Calculations with PBE in VASP 6.6.1 are used to find the biaxial strain in the (11-20) plane for which AgPd (P3m1) attains an in-plane stress of -3.627 GPa, to within 0.400 GPa. The settings considered here are restricted to -2.4, -1.2, +1.2 and +2.4 %.

A first calculation at +2.4 % gives 4.468 GPa. It is known that more stretching needs more tensile stress. With the current value too high, the calculation was therefore repeated at -1.2 %, which yielded -2.163 GPa. A straight line through the last two runs reaches the target at about -2.0 %. The nearest available setting, -2.4 %, gives -3.879 GPa. The target is thus reached within the tolerance, and the search was completed after three runs.